**Screening crystals with the half-Heusler structure for a chosen lattice parameter a**

In this exercise, the lattice parameter a of 10 crystals with the half-Heusler structure is calculated candidate by candidate with PET-OMat-S in UPET, until one is found at 5.357 Å within 0.050 Å.

For all candidates, the mean atomic mass is known in advance. The values are as follows.

```json
[
  {"candidate": "LiZnAs", "mean atomic mass (u)": 49.1},
  {"candidate": "LiZnN", "mean atomic mass (u)": 28.8},
  {"candidate": "LiZnP", "mean atomic mass (u)": 34.4},
  {"candidate": "HfAlCu", "mean atomic mass (u)": 89.7},
  {"candidate": "ZrNiGe", "mean atomic mass (u)": 74.2},
  {"candidate": "VCoSi", "mean atomic mass (u)": 46.0},
  {"candidate": "VMoSi", "mean atomic mass (u)": 58.3},
  {"candidate": "TaIrSn", "mean atomic mass (u)": 164.0},
  {"candidate": "LiSnBi", "mean atomic mass (u)": 111.5},
  {"candidate": "MgAgSb", "mean atomic mass (u)": 84.6}
]
```

Earlier results for crystals with the half-Heusler structure show that those with a higher mean atomic mass mostly have a larger lattice parameter a as well. This guides the choice of the next candidate.

The first calculation, for LiZnAs, yields a lattice parameter a of 5.964 Å.

Since the value is too high, the next candidate should have a lower mean atomic mass. We choose LiZnN (28.8 u), which gives 4.926 Å.

A linear estimate from the last two results places the target near a mean atomic mass of 37.2 u. The closest remaining candidate is LiZnP, with 34.4 u. It yields 5.750 Å.

The closest result of the search was 5.750 Å, obtained for LiZnP. It does not complete the exercise, however. The rule applied throughout, combined with the results so far, confines the wanted mean atomic mass to the interval from 28.8 u to 34.4 u, and no untried candidate has a value there. After three runs, the search is ended without a crystal being found.